Screening crystals of space group C222 by their formation energy

Calculations with MACE-MPA-0 in MACE are used to identify which of 12 crystals of space group C222 reaches a formation energy of -3.023 eV/atom, within 0.100 eV/atom, by taking the candidates one at a time. The volume per atom of every candidate is already known from earlier calculations, as the following table shows.

\begin{tabular}{lr}
\hline
candidate & volume per atom (Å³) \\
\hline
NbAl6W2 & 15.722 \\
TaNb2Ge6 & 16.272 \\
Al8Cu3Ru & 15.135 \\
AuHgPb8 & 31.152 \\
ScNb2AlO8 & 12.862 \\
Cs3Zr3Cu2AuN6 & 21.088 \\
Ti2NbO6 & 21.705 \\
Ta2NbAl6 & 16.695 \\
SiSn & 21.787 \\
Ge2Te6C & 41.252 \\
ZrHf2SiO8 & 12.901 \\
Al3P2N & 16.641 \\
\hline
\end{tabular}

Earlier results for crystals of space group C222 show that those with a larger volume per atom mostly have a higher formation energy as well. This trend guides the choice of which candidate to try next.

The search begins with AuHgPb8, which yields 0.028 eV/atom. That result is too high, so a crystal with a smaller volume per atom comes next: ScNb2AlO8, whose volume per atom is 12.862 Å³. It gives -2.994 eV/atom. Because this result meets the target of -3.023 eV/atom within the tolerance, this crystal is the one the search was after.